This experiment determines, with B3LYP in VASP 6.6.1, the biaxial strain in the (100) plane at which SiS2 (P2_1/c) has a band gap within 0.004 eV of 4.520 eV. The structures used here come from an earlier relaxation carried out with PBE+D3(BJ). Only the settings 0, +0.5, +1 and +1.5 % are available for the calculations.

First setting: 0 %. Result: 4.436 eV.

Since the result at the extreme setting was already too low, the search continues on the one remaining side with +0.5 %, which gives 4.461 eV.

A straight line through the last two runs reaches the target at about +1.68 %. The nearest available setting is +1.5 %, which gives 4.518 eV.

With this result inside the tolerance, the search is concluded.